# Matching a wanted maximum zone-centre phonon frequency without LO shift within crystals of three elements

The target is a maximum zone-centre phonon frequency without LO shift of 593.65 cm⁻¹, within 10.00 cm⁻¹. The candidates are 10 crystals of three elements. Each is calculated in turn with PET-MAD-S 1.6 in UPET 0.3.1.

The table gives the mean nearest-neighbour distance for each candidate. These values come from earlier calculations.

```
candidate,mean nearest-neighbour distance (Å)
TaMo5N6 (C2/m),2.175
CuAgBr2 (R3m),2.502
BaPbO3 (cubic perovskite),2.326
MoSe3O12 (P4mm),1.695
MoSiAs (P4/nmm),2.547
Li4AuF5 (R-3m),2.062
NbMo2N3 (P-6m2),2.188
NbW2Mo3 (C2/m),2.739
Ge4Pb7C3 (R3m),2.497
Pt2SiGe (Pmn2_1),2.464
```

For crystals of three elements, mean nearest-neighbour distances and maximum zone-centre phonon frequencies without LO shift mostly move in opposite directions in earlier results. So a larger mean nearest-neighbour distance points to a lower maximum zone-centre phonon frequency without LO shift. The choice follows this rule.

The first calculation is for BaPbO3. It yields 566.97 cm⁻¹. The result lies below the target. So we move to a smaller mean nearest-neighbour distance. NbMo2N3, with 2.188 Å, gives 549.93 cm⁻¹. NbMo2N3 did not behave as expected. Its value moved away from the target. The mean nearest-neighbour distance alone does not decide the result. We continue. Since the result is too low, we chose TaMo5N6, whose mean nearest-neighbour distance is smaller at 2.175 Å, and obtained 539.02 cm⁻¹. This result of TaMo5N6 runs against the guide. So the mean nearest-neighbour distance is not the only thing that counts. We go on with the search. To bring the value up I need a smaller mean nearest-neighbour distance, so I calculate Li4AuF5 (2.062 Å) and find 593.42 cm⁻¹. The search ends with Li4AuF5. Its value, 593.42 cm⁻¹, meets the target. It took four runs.